Calculations with LDA in VASP determine the biaxial strain in its plane at which the band gap of In2SeS (single layer) comes to 1.866 eV, within 0.020 eV. The choice of setting is restricted to -1.2, 0, +1.2 and +2.4 %.

First run: 0 %, with 1.785 eV. Too low, with no direction known from one run. A second run at +2.4 % gives 1.365 eV.

Since the last step led away from the target, the search turns to −1.2 %, giving 1.862 eV. The result is within the tolerance, so the search stops here, after three runs.